**Tuning the transverse strain of CoSb2 (P2_1/c) by strain along [100] under uniaxial stress**

Looking for the strain along [100] under uniaxial stress that gives CoSb2 (P2_1/c) a transverse strain of -0.42 % (within 0.10 %). Using SevenNet-0 in SevenNet. Settings are limited to -2.4, -1.2, +1.2 and +2.4 %. Other values cannot be run.

First calculation at +2.4 % gives -0.92 %. So far the value is too low. We know that a crystal that is stretched in one direction usually shrinks across it. That points to -1.2 %, which gives 0.48 %.

From a straight line through the last two results: about +1.1 %. Nearest setting, +1.2 %, gives -0.46 %. This meets the target of -0.42 %. Done after three runs.

All runs so far, in the order they were made:

| strain (%) | transverse strain (%) |
|---|---|
| 2.4 | -0.92 |
| -1.2 | 0.48 |
| 1.2 | -0.46 |